This part asks at which strain along [001] under uniaxial stress the density of W3Mo2Si10 (C2/m) comes to 8.444 g/cm³, with a tolerance of 0.005 g/cm³. To answer this, calculations were run with PBEsol in VASP 6.6.1. No settings other than -1, -0.5, 0, +0.5 and +1 % can be used in the calculations.

At 0 %, the first calculation gives 8.498 g/cm³. At this stage the value is too high. Since stretching a crystal usually lowers its density, the search moved to +1 %, and the calculation there gave 8.444 g/cm³. This result is close enough to the target of 8.444 g/cm³, and the search stops after two runs.